Search among crystals of space group I4/m that contain oxygen for a target band gap

Among 8 crystals of space group I4/m that contain oxygen, I searched for one with a band gap within 0.10 eV of 0.70 eV, calculating the candidates one at a time with PBE in GPAW.

For each candidate, the formation energy is already known from earlier calculations. I collect these values in the following table.

| candidate | formation energy (eV/atom) |
|---|---|
| Na4IrO4 | -1.260 |
| ZnCd4O5 | -1.030 |
| Sr2TiPbO6 | -2.379 |
| Mg2ZrHfO6 | -2.784 |
| Sr2PtWO6 | -2.121 |
| Ca2HfSnO6 | -2.731 |
| Mg2HfSnO6 | -2.273 |
| Sr2HfSnO6 | -2.773 |

I relied on a trend seen in earlier results for crystals of space group I4/m that contain oxygen: where the formation energy is higher, the band gap mostly falls.

For the first candidate, Mg2HfSnO6, the band gap is 2.15 eV. Too high, so I looked for a higher formation energy and took Na4IrO4 (-1.260 eV/atom). The result is 0.44 eV. The result lies below the target, so the next candidate was Sr2PtWO6, with a lower formation energy of -2.121 eV/atom. Its result is 0.67 eV. I therefore take this crystal as the answer to the search, after three runs in total.